### A crystal with a target minimum direct gap among crystals of space group Cm that contain selenium

The question is which of 14 crystals of space group Cm that contain selenium has a minimum direct gap of 0.80 eV, within 0.10 eV. The minimum direct gap is calculated with r2SCAN in GPAW, one candidate at a time. Each candidate's mean atomic mass is known beforehand and listed here.

```
candidate,mean atomic mass (u)
Cd2TeSe,107.85
Cd4Te3Se,113.93
Bi3AsTe5Se,141.88
Cd3Se2S,87.87
MgZnSe2,61.91
Zn2Cd2TeSe3,90.01
Zn3Hg5Se4S4,102.70
Ge2Bi2Se5,106.45
Ge2SnTe2Se,99.69
Sn4Pb2Se5S,109.68
Mg2ZnCdSeS3,50.19
Mg2ZnCdSe4,67.79
Mg2Cd6Se5S3,75.88
Mg4TeSeS2,45.99
```

Earlier results for crystals of space group Cm that contain selenium point to a rule that holds for most of them: a higher mean atomic mass goes with a smaller minimum direct gap. The candidates were picked on that basis.

Mg2ZnCdSe4 comes first. The calculation gives 2.00 eV.

The value is too high, so a higher mean atomic mass is needed. Ge2Bi2Se5, at 106.45 u, gives 0.60 eV.

The linear estimate from the last two results is a mean atomic mass of about 100.93 u. The closest remaining candidate is Ge2SnTe2Se, at 99.69 u, giving 0.57 eV.

Against the rule of thumb, Ge2SnTe2Se moved the value away from the target. The mean atomic mass evidently does not decide alone. I continued from there. Since the value is too low, the next choice is Zn2Cd2TeSe3, whose mean atomic mass is lower at 90.01 u. The result is 0.83 eV.

This is the crystal in question. The search is finished after four runs.